For CrCoBr4 (Cmmm), the pressure is varied until the density of states near the Fermi level equals 0.409 states/eV per atom within 0.010 states/eV per atom. All runs use r2SCAN in VASP 6.6.1. Relaxation of the structures was done earlier, with PBEsol, a different method. The available settings are limited to 0, 2, 4 and 6 GPa.

First, 0 GPa is tried, giving 0.676 states/eV per atom. The result from the first run, made at one end of the settings, is too high. The search is thus confined to one side, and 4 GPa follows. The value obtained is 0.435 states/eV per atom. Not far enough yet. Continuing in the same direction, the run at 6 GPa gives 0.405 states/eV per atom. This is close enough to the target. The search was completed in three runs.

For reference, the runs are tabulated below in the order in which they were made.

| pressure (GPa) | DOS within 0.2 eV of the Fermi level (states/eV per atom) |
|---|---|
| 0 | 0.676 |
| 4 | 0.435 |
| 6 | 0.405 |